At which strain along [0001] under uniaxial stress does the band gap of ZnS (P3m1) reach 2.717 eV, within 0.004 eV? I answered this with RPBE calculations in SIESTA. All structures come from an earlier relaxation with PBEsol. I have -3.6, -2.4, -1.2 and 0 % to choose from when setting up runs, and nothing in between.

At 0 % the result is 2.732 eV.
The next run uses -2.4 % and gives 2.680 eV. I chose it because the first run, made at the extreme setting, gave a result that was too high, so only settings on one side were left.
By a straight line through the two latest results the target lies at about -0.7 %. At -1.2 %, the closest available, I get 2.718 eV.
This lies within the tolerance, which ends the search after three runs.